Aim: to find the share of S replaced by N at which the lattice parameter a of NbMo3S8 (Imm2) reaches 3.1671 Å, within 0.0010 Å. Method: PBE+D3(BJ) calculations in the unnamed plane-wave code. The protocol allows calculations at 0, 3.12, 6.25 and 12.5 % and at no intermediate or further settings.

The first run is made at 0 % and gives 3.1915 Å. The first run used an end setting of the range and its result was too high, so only settings on one side remain. The next is 3.12 %, which gives 3.1859 Å.

The last two runs, joined by a straight line, place the target at about 13.6 %. At 12.5 %, the nearest setting available, the result is 3.1675 Å. The result agrees with the target of 3.1671 Å to within the tolerance, so the search is complete after three runs.